# The shear strain between [0001] and [11-20] required for a target band gap in ScAlGaN3 (P3m1)

A series of PBEsol calculations with VASP 6.6.1 was used to identify the shear strain between [0001] and [11-20] at which the band gap of ScAlGaN3 (P3m1) comes to 1.223 eV, within 0.007 eV. Calculations are available only at the following settings: 0, +1.8, +3.6 and +5.4 %.

The first run, at 0 %, gives 1.272 eV.

Since the initial calculation was performed at the extreme setting and already exceeded the target, the search could continue in one direction only. The setting +3.6 % was examined next and yielded 1.174 eV.

Drawing a straight line through the two most recent runs gives an estimate of about +1.8 %. The nearest setting available is +1.8 %, which yields 1.222 eV.

This agrees with the target of 1.223 eV within the tolerance, and the search ends after three runs.